This search looks for the biaxial strain in the (001) plane at which Mg3Hf2O7 (Cmc2_1) has a density of 6.402 g/cm³, within 0.020 g/cm³. Each run uses PBEsol in VASP. Runs are available only at 0, +1.5, +3 and +4.5 %.

The first run, at +1.5 %, gives 6.586 g/cm³. So far the result is too high. Because stretching a crystal usually lowers its density, the search moved to +3 %. That run gave 6.458 g/cm³. The direction was right, and the step was too small. At +4.5 %, further on, the result is 6.413 g/cm³. The target of 6.402 g/cm³ is reached within the tolerance. The search ends here after three runs.

The table below lists all runs described above, in the order in which they were made.

\begin{tabular}{lr}
\hline
strain (\%) & density (g/cm³) \\
\hline
1.5 & 6.586 \\
3 & 6.458 \\
4.5 & 6.413 \\
\hline
\end{tabular}